The task is to find which of 13 crystals that contain nitrogen has a band gap of 4.8 eV, within 0.2 eV. We calculate the band gap one candidate at a time with PW91 in VASP. The crystal structures come from an earlier relaxation with PBEsol.

The following table gives the mean atomic mass of every candidate.

| candidate | structure | mean atomic mass (u) |
|---|---|---|
| ScAlAsN | P3m1 | 40.2 |
| Sn3N4 | P31c | 58.9 |
| Ge3N4 | P31c | 39.1 |
| ZrCrCN | P3m1 | 42.3 |
| Sc2AlN3 | Cmc2_1 | 26.5 |
| YAlAsN | P3m1 | 51.2 |
| TiSiN2 | P4/nmm | 26.0 |
| ZrHfCN | R3m | 73.9 |
| YSc4InN6 | Pm | 39.0 |
| Ti2N2O | Cmc2_1 | 27.9 |
| Sc3GaN4 | C2/c | 32.6 |
| Si3N4 | P31c | 20.0 |
| BN | wurtzite | 12.4 |

Among crystals that contain nitrogen, those with a higher mean atomic mass mostly have a smaller band gap, according to earlier results. We use this to choose the next candidate. Starting with YAlAsN, we obtain 1.7 eV. That is too low, so the next candidate has a lower mean atomic mass: Si3N4, at 20.0 u. It gives 4.7 eV. That result matches the target within the tolerance, and this crystal is the one the search looks for.